We look for a crystal with a volume per atom of 13.40 Å³, allowing 0.20 Å³. There are 15 candidates, all crystals of four elements. The calculations use PBE+U in VASP, one candidate at a time. Known values of the mean atomic mass for all candidates:

| candidate | structure | mean atomic mass (u) |
|---|---|---|
| LaCrAgO4 | P4/nmm | 51.8 |
| EuNb2Sb2O9 | Cmc2_1 | 51.8 |
| CaNb5VO16 | Amm2 | 35.3 |
| NaLiFeO2 | Cmc2_1 | 23.6 |
| Eu2Co3Ni9As7 | P-6 | 73.0 |
| Cs4CaCo3F12 | P1 | 48.8 |
| CsVMnF6 | Imma | 39.2 |
| VTlAg2F7 | Imma | 54.9 |
| Eu2RhRuGe2 | Pmc2_1 | 108.9 |
| SrCo2Sb2O7 | C2 | 46.7 |
| RbMnNiF6 | Imma | 34.8 |
| HfMnInF7 | Cmcm | 48.1 |
| MgCdFeF6 | C2/c | 34.1 |
| Nb2MnCo2O8 | C2/c | 37.4 |
| Zn2SiSnO6 | R3 | 37.4 |

We choose by mean atomic mass. For crystals of four elements, a higher mean atomic mass has mostly gone with a larger volume per atom.

The first candidate is Cs4CaCo3F12. Its volume per atom comes out as 17.93 Å³. This is too high, so we need a lower mean atomic mass. NaLiFeO2 has 23.6 u. Its result is 12.58 Å³. A linear estimate from the last two results gives a mean atomic mass of about 27.5 u. The closest remaining candidate is MgCdFeF6 (34.1 u). Its result is 13.31 Å³. This crystal fits. The search stops here.